The task was to identify, among 11 crystals with the zinc-blende structure, a crystal with a longitudinal speed of sound of 7.716 km/s ± 0.200 km/s. I calculated candidates one by one using PBEsol in VASP.

I list the candidates with their mean atomic mass, which was available before the search.

\begin{tabular}{lr}
\hline
candidate & mean atomic mass (u) \\
\hline
TiC & 29.9 \\
HgTe & 164.1 \\
MgTe & 76.0 \\
BSb & 66.3 \\
InBi & 161.9 \\
ScN & 29.5 \\
BeS & 20.5 \\
TaC & 96.5 \\
PdTe & 117.0 \\
MnSe & 67.0 \\
CdTe & 120.0 \\
\hline
\end{tabular}

Among crystals with the zinc-blende structure, earlier results indicate that a higher mean atomic mass usually comes with a lower longitudinal speed of sound. This tells me which candidate to try.

I began with InBi, whose longitudinal speed of sound I calculated as 2.780 km/s. The result is below the target. Next came BSb, with a lower mean atomic mass of 66.3 u, which gave 5.995 km/s. Since the value falls short of the target, I took ScN, whose mean atomic mass is lower at 29.5 u. The result was 7.775 km/s. This is the crystal the search was meant to find, and no further candidates need checking.